### Setting the mean nearest-neighbour distance of ZrHf3O8 (C2/m) by varying the biaxial strain in the (001) plane

For ZrHf3O8 (C2/m), the biaxial strain in the (001) plane giving a mean nearest-neighbour distance of 2.0652 Å (within 0.0009 Å) is determined by a series of PET-OMAD-S+D3(BJ) runs in UPET 0.3.1. Calculations are available for -3, -2, -1 and 0 % only.

At 0 %, the first run yields 2.0688 Å. It is known that stretching a crystal usually moves its atoms apart. As the current value is too high, -1 % is run next and gives 2.0657 Å. The target of 2.0652 Å is met within the tolerance, and the search is stopped.